### Tuning the volume per atom of SnSb2Te2Se2 (R-3m) by biaxial strain in the (0001) plane

This section determines the biaxial strain in the (0001) plane at which the volume per atom of SnSb2Te2Se2 (R-3m) reaches 29.120 Å³, within 0.040 Å³. The answer is obtained from PET-OMat-S calculations in UPET 0.3.1. The available runs are restricted to the settings -1.6, -0.8, 0, +0.8 and +1.6 %.

Starting at +1.6 %, the calculation returns 29.302 Å³. It is known that stretching a crystal usually gives it more volume. With the present value too high, the appropriate next setting is 0 %, and it gives 28.994 Å³.

Drawing a straight line through the two most recent results gives about +0.65 % for the target. The run at +0.8 %, the nearest available setting, gives 29.209 Å³. Neither 0 % nor +0.8 %, which are neighbours among the available settings, gives a result within the tolerance, although the target of 29.120 Å³ lies between them. The nearest is +0.8 % with 29.209 Å³. Interpolating linearly, the target would be reached at about +0.47 %.

Listed in chronological order, the runs were as follows.

```json
[
  {"strain (%)": 1.6, "volume per atom (Å³)": 29.302},
  {"strain (%)": 0, "volume per atom (Å³)": 28.994},
  {"strain (%)": 0.8, "volume per atom (Å³)": 29.209}
]
```